The question is at which biaxial strain in the (0001) plane the volume per atom of YSc2InN4 (R3m) reaches 11.88 Å³, within 0.03 Å³. Calculations with PBEsol in VASP answer it. Calculations can be performed at -3.6, -2.4, -1.2 and 0 % and at no other setting.

Run 1: 0 %. Result: 12.30 Å³. The current value is too high. It is known that stretching a crystal usually gives it more volume. The next setting is chosen on that basis. The run uses -2.4 %. It gives 11.87 Å³. This value is within the tolerance around the target of 11.88 Å³. The search is complete after two runs.